The task here is to find, among 13 crystals that contain iron, a crystal whose transverse speed of sound is 2.31 km/s within 0.05 km/s. Each candidate is calculated in turn with PET-OMat-S in UPET. For each candidate, the volume per atom is already known from earlier calculations, and we list it below.

| candidate | volume per atom (Å³) |
|---|---|
| ZnFeNiAg (Pmm2) | 13.6 |
| Fe2NiPt (I4/mmm) | 11.8 |
| FeCo (CsCl type) | 11.5 |
| MnFe2PdPt2 (P4/mmm) | 14.3 |
| Fe5Ni (P-6m2) | 10.4 |
| Ga2FeO4 (spinel) | 11.1 |
| Fe6CuPt (P4/mmm) | 12.3 |
| MnFeNi9Pd (P4mm) | 11.4 |
| LaSc2FeO6 (R3) | 12.7 |
| MnFe7CoNi5 (P4mm) | 11.1 |
| Fe2CoPd (Cmmm) | 12.7 |
| FeIr3 (Cu3Au type) | 13.9 |
| FeRu2Pb (Heusler) | 15.9 |

Among crystals that contain iron, a larger volume per atom mostly goes with a lower transverse speed of sound, as earlier results show. This tells us which candidates to try first.

Starting with Fe5Ni, we obtain a transverse speed of sound of 3.60 km/s. The result lies above the target, and we therefore turn to a crystal with a larger volume per atom: MnFe2PdPt2, whose volume per atom is 14.3 Å³. It gives 2.33 km/s. This crystal therefore meets the target of 2.31 km/s within the tolerance, and the search ends after two runs.